## The density of CaGeH2O4 (I-42d) as a function of pressure

This section follows a search for the pressure at which the density of CaGeH2O4 (I-42d) equals 3.86 g/cm³ within 0.02 g/cm³, using CHGNet 0.3.0 in the chgnet package. Runs exist for 0, 3, 6 and 9 GPa and for no other settings, so the question has to be answered on this grid.

Our first run is at 0 GPa. It gives 3.52 g/cm³. Our current result is too low. We know from physics that pressure raises the density. This points to 6 GPa as the next setting, and the calculation gives 3.75 g/cm³. Drawing a straight line through the last two results, we expect the target near 8.9 GPa. We run the closest available setting, 9 GPa, and obtain 3.85 g/cm³. This result is close enough to the target of 3.86 g/cm³, and the search stops after three runs.

The following table summarises the runs made, keeping the order in which they were done.

\begin{tabular}{lr}
\hline
pressure (GPa) & density (g/cm³) \\
\hline
0 & 3.52 \\
6 & 3.75 \\
9 & 3.85 \\
\hline
\end{tabular}